Searching crystals of space group Cmc2_1 for a wanted Debye temperature

Suppose we want a crystal with a Debye temperature of 161.59 K, give or take 20.00 K, among 12 crystals of space group Cmc2_1. We calculate the Debye temperature of the candidates one by one with PET-OMat-S, using UPET. Here are the candidates with their mean atomic mass, which is known in advance.

```
candidate,mean atomic mass (u)
Cu2GeSe2S,65.0
MgZn2Se2S,57.5
Al2InN3,35.1
B3P2N,18.1
Pd3PtGe4,100.6
Al2InP3,43.6
Ag2SiTe3,104.4
Zr2TaCo2Si3,70.7
MgCdHgO3,64.2
Al2InAs3,65.6
Al3As2P,43.6
Pd4Si3Ge,72.8
```

To choose among the candidates, we relied on a trend seen in earlier results for crystals of space group Cmc2_1: a higher mean atomic mass mostly goes with a lower Debye temperature.

1. The calculation for Al2InP3, the first candidate, gives 418.76 K.
2. This is too high, so we next take a crystal with a higher mean atomic mass: Cu2GeSe2S, whose mean atomic mass is 65.0 u. It gives 275.47 K.
3. From a linear estimate based on the last two results, a mean atomic mass of about 82.0 u should reach the target. The best match left is Pd4Si3Ge, at 72.8 u, which gives 331.04 K.
4. The result for Pd4Si3Ge does not fit the rule of thumb, since it lies further from the target than before. More than the mean atomic mass must play a part, so we keep searching. Since we are above the target, we look for a higher mean atomic mass. For Pd3PtGe4 it is 100.6 u, and the result is 277.85 K.
5. That is too high. The next candidate should have a higher mean atomic mass, so we choose Ag2SiTe3, with 104.4 u, and obtain 161.16 K.

This crystal fulfils the target of 161.59 K. It is the one we were looking for, found after five runs.